Finding the right share of Hf replaced by Zr for the lattice parameter a of Hf4NbC3N2 (Imm2)

Our aim was to tune the share of Hf replaced by Zr until the lattice parameter a of Hf4NbC3N2 (Imm2) came within 0.0020 Å of 3.2356 Å. All runs were done in UPET with PET-MAD-S 1.6. The runs were limited to 0, 25, 50, 75 and 100 %, so no other settings were available to us.

The run at 25 % comes out at 3.2478 Å.
This is higher than we want, and we need a second point to see which way to go. At 75 % we get 3.2680 Å.
The direction was wrong. On the other side, at 0 %, the result is 3.2367 Å.
That is within the tolerance, so the search stops here.